Goal: a band gap of 2.29 eV, within 0.20 eV, among 13 crystals that contain cadmium. Candidates are run singly with GLLB-SC in GPAW 26.7.0. Before the calculations, each structure was relaxed with PBEsol. Each candidate's mean atomic mass is known in advance:

| candidate | mean atomic mass (u) |
|---|---|
| CdPbSe2 (P3m1) | 119 |
| Cd2SnO4 (Pbam) | 58 |
| CdHgSnTe4 (I-4) | 135 |
| Zn8Cd2TeSeS8 (Pm) | 61 |
| Mg3CdF8 (Cmmm) | 28 |
| CaCd2Sb2 (P-3m1) | 102 |
| MgCd3Te2Se2 (P3m1) | 97 |
| CaMg2CdI2N2 (Cmm2) | 60 |
| CdPb3Te3Se (Amm2) | 149 |
| ZnCd3SeS3 (Cm) | 72 |
| CsCdF3 (cubic perovskite) | 60 |
| MgCdTeS (P3m1) | 74 |
| ZnCd3F8 (Cmmm) | 46 |

For crystals that contain cadmium, earlier results link a higher mean atomic mass to a smaller band gap in most cases. This trend guides which candidate comes next.

1. The search starts with MgCd3Te2Se2: band gap is 1.07 eV.
2. To raise the value, MgCdTeS (mean atomic mass 74 u, so lower) is tried: 1.57 eV.
3. Linear estimate: mean atomic mass near 41 u. The nearest remaining candidate, ZnCd3F8 at 46 u, gives 5.87 eV.
4. The last two results, joined by a straight line, point to a mean atomic mass of about 69 u. Next is ZnCd3SeS3 (72 u): 2.20 eV.

That meets the target within the tolerance. This crystal is the one sought, and the search ends here.